**Finding the thickness of a film with (11-20) faces that gives Zn2AsBr (R3m) a chosen band gap**

Aim: find the thickness of a film with (11-20) faces at which Zn2AsBr (R3m) has a band gap of 1.089 eV, within 0.080 eV. Method: LDA, run in the unnamed code. Runs are possible only at 4, 6.1, 8.1 and 10.1 Å.

The search begins at 6.1 Å, which gives 1.395 eV. Too high. The direction is not yet known, so a second run is made at 8.1 Å. It gives 1.144 eV. This lies close enough to the target of 1.089 eV, and the search stops after two runs.